## The band gap of crystals of three elements: a search for a given value

Calculations with mBJ in VASP 6.6.1 were made, one candidate at a time, to find which of 9 crystals of three elements reached a band gap of 3.86 eV, within 0.10 eV. The crystal structures had been relaxed with r2SCAN before these calculations were made. For all candidates, the mean atomic mass had already been established. It is listed below.

| candidate | mean atomic mass (u) |
|---|---|
| Ga3AsN2 (Cmc2_1) | 52 |
| Al3GaO6 (Cm) | 25 |
| Li2CO3 (P6_3/mmc) | 12 |
| CaZrO3 (Cm) | 36 |
| LiInO2 (I4_1/amd) | 38 |
| HfPbO3 (P6_3/mmc) | 87 |
| ScInO3 (P6_3/mmc) | 42 |
| Ag2SO4 (Fddd) | 45 |
| LiInTe2 (I-42d) | 94 |

For crystals of three elements, a higher mean atomic mass had mostly coincided with a smaller band gap in earlier results, so candidates were selected with this in mind. Starting with CaZrO3, the band gap was found to be 4.18 eV. The result was too high. A candidate with a higher mean atomic mass was therefore chosen, ScInO3 at 42 u, and it gave 3.90 eV. It was thus the crystal the search had aimed at, and no further candidates were examined.